We want the pressure at which the density of NaZn2TlF6 (Pmm2) reaches 6.193 g/cm³, within 0.020 g/cm³, and we find it with PBEsol calculations in VASP 6.6.1. The settings we can actually compute are 0, 2.5, 5 and 7.5 GPa, and that is the full list.

The first run, at 0 GPa, gives 5.849 g/cm³. Right now we are too low. Here the physics helps: pressure raises the density. That points us to 2.5 GPa, which gives 6.030 g/cm³. A straight line through the last two runs hits the target at about 4.8 GPa. The nearest setting we can use is 5 GPa, and it gives 6.194 g/cm³. That is within the tolerance, so we stop here after three runs.